At which pressure would the elastic constant C11 of SiC (zinc blende) come to 420 GPa, within 2 GPa? We answered this with PBEsol runs in VASP. The available runs covered 0, 2, 4 and 8 GPa and no other settings.

Starting at 2 GPa, we obtained 397 GPa. The result fell short of the target. To find the direction, a second run followed at 4 GPa, which gave 405 GPa. A straight line through the last two runs reached the target at about 7.8 GPa. The nearest available setting was 8 GPa, which gave 420 GPa. That result lay close enough to the target of 420 GPa, so no further runs were made.